The question is which of 11 crystals that contain magnesium has a mean nearest-neighbour distance of 2.6118 Å, within 0.0300 Å. Candidates were calculated one after another with revTPSS using VASP 6.6.1.

Each candidate's mean atomic mass, known beforehand, is shown below.

| candidate | mean atomic mass (u) |
|---|---|
| Mg4TeSe3 (R3m) | 57.72 |
| Mg3TeO2 (P-3m1) | 38.75 |
| MgNi3Si (Pm-3m) | 45.69 |
| Mg2NbAlO6 (Fm-3m) | 26.45 |
| Mg3CdO4 (Pm) | 31.17 |
| MgO (rock salt) | 20.15 |
| MgGaInSe4 (R3m) | 74.96 |
| MgSe (rock salt) | 51.64 |
| Mg2ZnPd (P4/mmm) | 55.10 |
| MgScAg2 (Heusler) | 71.25 |
| MgS (rock salt) | 28.18 |

Earlier results for crystals that contain magnesium show that those with a higher mean atomic mass mostly have a larger mean nearest-neighbour distance. This relation was used to guide the choice of candidates.

The first candidate is MgNi3Si, whose mean nearest-neighbour distance was calculated as 2.2598 Å.

As the value fell short of the target, MgScAg2, whose mean atomic mass is higher at 71.25 u, was calculated next and gave 2.8909 Å.

A straight line through the last two results indicates a mean atomic mass near 59.95 u. Among those left, Mg4TeSe3 (57.72 u) is nearest and gave 2.6062 Å.

This crystal was therefore identified as the one sought, after three runs.